Tuning the density of InAgAu3 (P3m1) by biaxial strain in the (0001) plane

We searched for the biaxial strain in the (0001) plane that brings the density of InAgAu3 (P3m1) to 13.82 g/cm³ within 0.03 g/cm³, calculating each setting with LDA in Quantum ESPRESSO 7.5. Calculations are available only at -2, -1, 0, +1 and +2 %, so the answer is limited to these settings.

Starting at 0 %, we obtain 14.12 g/cm³. So far the result is too high. Because stretching a crystal usually lowers its density, the search continued with +1 % and obtained 13.97 g/cm³. A linear estimate from the last two runs points to about +2.0 %. We used +2 %, as near to this as possible, and found 13.80 g/cm³. With this the target of 13.82 g/cm³ is met within the tolerance, and the search is complete.